Target density for HfNiGe (half-Heusler): a search over biaxial strain in the (001) plane

Question: what biaxial strain in the (001) plane gives HfNiGe (half-Heusler) a density of 10.91 g/cm³, within 0.02 g/cm³? The runs below use r2SCAN as implemented in GPAW. Runs are available at -3.6, -2.4, -1.2 and 0 % and at no other settings.

The first run, at 0 %, gives 10.44 g/cm³. So far the result is too low. Because stretching a crystal usually lowers its density, the next run used −2.4 %. It gives 10.75 g/cm³. Fitting a straight line to the last two runs, I expect the target near −3.6 %. The run at −3.6 %, the nearest option, gives 10.91 g/cm³. That is within the tolerance, so the search ends here.

Table of runs, in order of execution:

| strain (%) | density (g/cm³) |
|---|---|
| 0 | 10.44 |
| −2.4 | 10.75 |
| −3.6 | 10.91 |